## Candidate search for a specified density of states near the Fermi level among crystals of three elements

This search looked for a crystal among 10 crystals of three elements whose density of states near the Fermi level was 0.744 states/eV per atom to within 0.020 states/eV per atom. Each candidate was calculated separately with TASK in VASP. These calculations started from structures that had already been relaxed with PBEsol. For each candidate, the mean atomic mass was known beforehand:

| candidate | structure | mean atomic mass (u) |
|---|---|---|
| CsHfSb | P4/nmm | 144.39 |
| MnAlCo2 | Heusler | 49.95 |
| BaNiS3 | P6_3/mmc | 58.44 |
| LaCuO3 | cubic perovskite | 50.09 |
| BaNiSe3 | P6_3/mmc | 86.59 |
| CsVSb | P4/nmm | 101.87 |
| Al3Co4Ge | Pmmm | 48.66 |
| MnAlGe | P4/nmm | 51.52 |
| Al2GaCo3 | P4/mmm | 50.08 |
| Mg2HgO3 | I4/mmm | 49.53 |

Earlier results for crystals of three elements showed that those with a higher mean atomic mass mostly had a higher density of states near the Fermi level. This guided the choice of candidates.

1. The search began with LaCuO3, whose density of states near the Fermi level came out as 0.211 states/eV per atom.
2. Since the last result fell short of the target, CsVSb was tried next, as its mean atomic mass of 101.87 u was higher. It gave 0.743 states/eV per atom.

With a result within the tolerance around the target of 0.744 states/eV per atom, this crystal was taken as the match after two runs.